### Searching among crystals of space group P3m1 for a chosen minimum direct gap

Calculations with rev-vdW-DF2 in CP2K are made one candidate at a time, to find which of 11 crystals of space group P3m1 has a minimum direct gap of 2.50 eV, within 0.09 eV. The structures themselves come from an earlier relaxation with PBEsol. For every candidate, the mean atomic mass is known in advance, as follows.

```
candidate,mean atomic mass (u)
HfSiC2,57.6
Ga3AlN4,36.5
Al2SbAs,62.7
TiSi5C6,21.7
MgZn2O3,33.8
Hg2Pb2SeS3,123.8
ZnCd2Se3,87.9
AlInP2,50.9
ZrSiC2,35.8
SiC,20.0
Mg3TeSeS,51.9
```

For crystals of space group P3m1, earlier calculations suggest that the minimum direct gap is mostly smaller when the mean atomic mass is higher. The choice of candidates follows that trend. To begin, MgZn2O3 is calculated. Its minimum direct gap is 1.23 eV. Below the target, then. Next in line is SiC, chosen for its lower mean atomic mass of 20.0 u, and it gives 3.21 eV. Going by a straight line through the last two results, the target should sit at a mean atomic mass of about 24.9 u. Next comes TiSi5C6 (21.7 u), giving 1.37 eV. In the end, no crystal turned up. Between 20.0 u and 21.7 u is where the mean atomic mass of the sought crystal ought to fall, according to both the rule behind the search and the values obtained so far, but every candidate not yet tried lies outside that band. The best near miss was SiC, at 3.21 eV.